We searched 10 crystals that contain rhodium for one with a phonon-limited resistivity at 300 K of 25 μΩ cm, to within 1 μΩ cm. Candidates were calculated one after the other with PBEsol in the unnamed code.

Earlier calculations give the Drude plasma energy of every candidate. These values are collected in the table below.

```
candidate           Drude plasma energy (eV)
YRh2 (cubic Laves)                      3.60
Al3RhRu2 (Cmmm)                         6.19
Al4CuRh (I422)                          6.31
RhIrWMo (Pmmm)                          7.17
LaRh2Si2 (I4/mmm)                       4.00
Hf2Al3Rh (R-3m)                         3.79
Pt3Rh (P4/mmm)                          7.72
RhIr (R-3m)                             9.84
Cu2PtRh (P4mm)                          5.50
RhRu (P3m1)                             7.75
```

Among crystals that contain rhodium, a higher Drude plasma energy mostly goes with a lower phonon-limited resistivity at 300 K, according to earlier results. This guides which candidate to try next.

Starting with RhIr, we obtain a phonon-limited resistivity at 300 K of 5 μΩ cm. The result falls short of the target, which points to a crystal with a lower Drude plasma energy. For Al3RhRu2, with 6.19 eV, the value is 9 μΩ cm. Since the result is too low, we moved to a lower Drude plasma energy and calculated YRh2 (3.60 eV), obtaining 25 μΩ cm. That matches the target of 25 μΩ cm, so this is the crystal sought, found after three runs.